For TiSe2 (CdI2 type), the biaxial strain in the (0001) plane giving a maximum zone-centre phonon frequency without LO shift of 297.7 cm⁻¹, with a tolerance of 1.0 cm⁻¹, was searched for. The calculations were carried out at the r2SCAN+D3(BJ) level using VASP 6.6.1. Calculations can be performed only at the following settings: -2, -1, 0, +1 and +2 %.

A first calculation was made at 0 %, yielding 308.1 cm⁻¹.

The first value lies above the target. To establish which way to proceed, a second run was carried out at +2 %. The result was 297.2 cm⁻¹.

The tolerance is met, and the search is concluded with two runs in total.

Interpolation between the runs places the exact target of 297.7 cm⁻¹ at about +1.91 %.